W4N3 (I4/mmm): the mean nearest-neighbour distance as a function of the pressure

For W4N3 (I4/mmm), the mean nearest-neighbour distance is to be brought to 2.1241 Å, within 0.0008 Å, by varying the pressure. Calculations with PET-OMAD-S in UPET 0.3.1 supply the values. Calculations are available only at 0, 2, 4 and 8 GPa.

At 8 GPa, the starting point, the result is 2.1088 Å. So far the result is too low. It is known that pressure usually brings the atoms closer together. The search therefore moves to 4 GPa, which gives 2.1164 Å.

A linear estimate from the last two results puts the target near -0.1 GPa. The closest setting available, 0 GPa, gives 2.1244 Å. The search ends here, after three runs. The result is within the tolerance.